The aim is to find the pressure at which AlGaAg2O4 (C2/m) has a mean nearest-neighbour distance of 2.0342 Å, to within 0.0020 Å. Calculations use PET-OMAD-S+D3(BJ) in UPET. Calculations can be done at 0, 5, 10, 15 and 20 GPa only.

At 0 GPa, the first run gives 2.0504 Å. The value so far is too high. Since pressure usually brings the atoms closer together, the next setting is 10 GPa. It gives 2.0206 Å.

A linear estimate from the last two runs puts the target near 5.4 GPa. We run at 5 GPa, the closest setting, and get 2.0340 Å. The result meets the target of 2.0342 Å within the tolerance. The search ends after three runs.